Of 16 crystals that contain lithium, the one whose minimum direct gap equals 1.22 eV to within 0.20 eV is to be identified. Calculations are done singly, with PBE using Elk. The geometries were not relaxed in these calculations but taken from an earlier relaxation with PBEsol.

For all candidates, the mean atomic mass is available in advance. The values are as follows.

```
candidate      structure  mean atomic mass (u)
LiBF4              P-43m                 15.62
Li3N              P6/mmm                  8.71
SrLi2PbH6         P4/mmm                 31.47
Li2O        antifluorite                  9.96
LiAgS       half-Heusler                 48.96
Na2Li2TeSe           R3m                 44.41
LiBr           rock salt                 43.42
Na2Li2SeO            R3m                 25.81
LiBr           CsCl type                 43.42
LiBr         zinc blende                 43.42
LiH            rock salt                  3.97
Li3As           P6_3/mmc                 23.94
SrLiGaP2           I-4m2                 45.25
Li3Sb              Fm-3m                 35.65
Li2HfPbSe4          Pmm2                 89.43
LiSbS2             P-3m1                 48.21
```

Earlier results for crystals that contain lithium show that those with a higher mean atomic mass mostly have a smaller minimum direct gap. This trend guides the choice of candidates here.

1. First, LiBF4 was calculated, giving 9.24 eV.
2. Too high. Following the rule of thumb, Li2HfPbSe4 was chosen next for its higher mean atomic mass of 89.43 u, and it gave 0.62 eV.
3. As the value is too low, the search moved to a lower mean atomic mass, choosing LiAgS (48.96 u). The calculation gave 0.56 eV.
4. For LiAgS, the result moved in the wrong direction. This shows that the mean atomic mass is not all that matters. The search continues with the remaining candidates. As the value is too low, the search moved to a lower mean atomic mass, choosing LiBr (rock salt) (43.42 u). The calculation gave 5.16 eV.
5. Drawing a straight line through the previous two results pointed to a mean atomic mass of about 48.17 u. Among those left, LiSbS2 (48.21 u) was closest. Its result was 1.15 eV.

The result for LiSbS2, 1.15 eV, meets the target. It was found after five runs.